**The volume per atom of crystals of space group C2: looking for a target value**

Out of 8 crystals of space group C2, I looked for one with a volume per atom of 13.71 Å³, within 0.70 Å³. Each candidate was calculated in turn using LDA in the unnamed code.

Below is a table of the candidates with their mean atomic mass, which is already known.

| candidate | mean atomic mass (u) |
|---|---|
| In4SeS5 | 69.86 |
| Te5Se | 119.50 |
| LaNb2AlO8 | 39.97 |
| V2MnCdO7 | 34.66 |
| LaScTa2O8 | 56.15 |
| Li2TaNbO6 | 38.37 |
| Li2S3N2O3 | 18.61 |
| Te2Se | 111.39 |

Previous results indicate that, for crystals of space group C2, those with a higher mean atomic mass tend to have a larger volume per atom as well. I used this to select the candidates.

1. The calculation for Te5Se, the first candidate, gives 29.90 Å³.
2. As this is too high, a crystal with a lower mean atomic mass was needed, and Li2TaNbO6, at 38.37 u, gives 11.39 Å³.
3. A linear estimate based on the last two results suggests a mean atomic mass of about 48.54 u. Of the remaining crystals, LaScTa2O8 (56.15 u) lies nearest to this, and its result is 11.87 Å³.
4. As this is too low, a crystal with a higher mean atomic mass was needed, and In4SeS5, at 69.86 u, gives 21.94 Å³.

The closest result obtained was 11.87 Å³, for LaScTa2O8. According to the trend in the results and the guiding rule, a mean atomic mass between 56.15 u and 69.86 u would be needed, but no candidate left to try had a value in that range, and so the search was brought to an end at this point.